We are looking for a crystal with a band gap of 1.47 eV, give or take 0.06 eV, among 15 sheets that contain zirconium. Each candidate is calculated in turn with r2SCAN+D3(BJ), using VASP.

The table below gives the mean nearest-neighbour distance of every candidate, taken from earlier calculations.

| candidate | form | mean nearest-neighbour distance (Å) |
|---|---|---|
| ZrSn3Se8 | 2 layers | 2.6981 |
| ZrPbBr6 | 2 layers | 2.6853 |
| Zr2TiSe6 | 2 layers | 2.6169 |
| Zr2HfTiSe8 | 2 layers | 2.6265 |
| ZrHf2Se2S4 | single layer | 2.5665 |
| ZrPt2Te3Se3 | single layer | 2.5916 |
| ZrSeS2 | 2 layers | 2.3896 |
| ZrSnTe4 | single layer | 2.9161 |
| ZrSiTe | single layer | 2.7773 |
| ZrPtSn2Se8 | single layer | 2.5992 |
| ZrTe5 | 2 layers | 2.8866 |
| ZrTiP2Cl2 | 2 layers | 2.4811 |
| ZrHf2TiBr4N4 | 2 layers | 2.2687 |
| ZrSn2S6 | single layer | 2.5612 |
| ZrHfSe2S2 | 2 layers | 2.5829 |

Among sheets that contain zirconium, a larger mean nearest-neighbour distance has mostly gone with a smaller band gap in earlier results. The search uses this as a guide.

1. A first run on ZrPt2Te3Se3 returns a band gap of 0.25 eV.
2. As the result is below the target, the next candidate should have a smaller mean nearest-neighbour distance. ZrSeS2, at 2.3896 Å, comes out at 1.06 eV.
3. The last two results, joined by a straight line, point to a mean nearest-neighbour distance of about 2.2874 Å. Running ZrHf2TiBr4N4 (2.2687 Å), the nearest remaining, gives 1.49 eV.

That matches the target of 1.47 eV. Search closed after three runs.